We calculate the effective electron mass of 11 crystals of three elements one by one with MS2 in VASP 6.6.1 until one reaches 0.7 mₑ within 0.1 mₑ. A relaxation with PBE provides the crystal structures used here.

Previous calculations already determine the band gap for every candidate, which the table summarises.

| candidate | structure | band gap (eV) |
|---|---|---|
| YAlO3 | I4/mcm | 3.98 |
| YTaO4 | P2/c | 4.22 |
| PbZrO3 | I4/m | 2.45 |
| GeCO4 | F-43m | 3.23 |
| Ga3InN4 | Pm | 0.81 |
| YAl7N8 | P3m1 | 2.80 |
| Ba2Bi2O5 | P2_1/c | 2.14 |
| ScInN2 | P3m1 | 0.84 |
| Hg2As3I | C2/c | 0.80 |
| AlInO3 | I4/mcm | 0.85 |
| BeAl2O4 | Pnma | 6.59 |

Among crystals of three elements, a larger band gap mostly goes with a larger effective electron mass, according to earlier results. The search uses this to pick the next candidate. Our first calculation, for Ga3InN4, gives an effective electron mass of 0.1 mₑ. The result is too low. A larger band gap points to GeCO4, with 3.23 eV, and the calculation gives 0.5 mₑ. A straight line through the last two results crosses the target at a band gap near 4.44 eV. We therefore calculate YTaO4, whose band gap of 4.22 eV is closest, and get 1.9 mₑ. This is too high, so we turn to a crystal with a smaller band gap: YAlO3, with 3.98 eV, which gives 0.6 mₑ. This crystal is the one the search looks for, so it ends here.